## A search over biaxial strain in the (100) plane for a chosen minimum direct gap of Ba2ZrSnO6 (P4/mmm)

To find the biaxial strain in the (100) plane at which Ba2ZrSnO6 (P4/mmm) had a minimum direct gap of 2.0 eV, within 0.1 eV, a series of WC calculations was run in SIESTA. Runs were possible at -1.5, 0, +1.5 and +3 % and at no intermediate or further settings.

The first value obtained, at 0 %, was 2.3 eV. The value was too high. Since one run alone did not show which way to go, a second run followed at -1.5 %, giving 2.5 eV. The last step had gone the wrong way, so the next run was made on the other side, at +1.5 %. It gave 2.0 eV. The search was complete after three runs, with 2.0 eV at +1.5 % meeting the target of 2.0 eV.

Each run described above appears in the table below, ordered by when it was made.

| strain (%) | minimum direct gap (eV) |
|---|---|
| 0 | 2.3 |
| -1.5 | 2.5 |
| 1.5 | 2.0 |